# ZrRu3N4 (Cmmm): finding the right pressure for a target mean nearest-neighbour distance

Here's the question. At what pressure does the mean nearest-neighbour distance of ZrRu3N4 (Cmmm) reach 2.111 Å, within 0.001 Å? We answer it with PBEsol calculations in VASP. The choices are 0, 3, 6 and 12 GPa. Those are the only settings we can run.

At 12 GPa, the result is 2.095 Å. That's our starting point.

Our value is too low. Because pressure usually brings the atoms closer together, the next step is 3 GPa. It gives 2.111 Å.

That is inside the tolerance. We end the search after two runs.